For TaNbV2O10 (P4), the strain along [001] under uniaxial stress is sought at which the volume per atom equals 13.32 Å³ within a tolerance of 0.01 Å³. The calculations use PBEsol in VASP. At settings other than 0, +0.8, +1.6 and +2.4 %, no runs could be done.

The first run, at 0 %, gives 13.19 Å³. The current result is too low, and stretching a crystal usually gives it more volume. This fixes the side on which the next setting is chosen. At +1.6 % the calculation gives 13.32 Å³. The result therefore agrees with the target of 13.32 Å³ within the tolerance, and no further run is needed.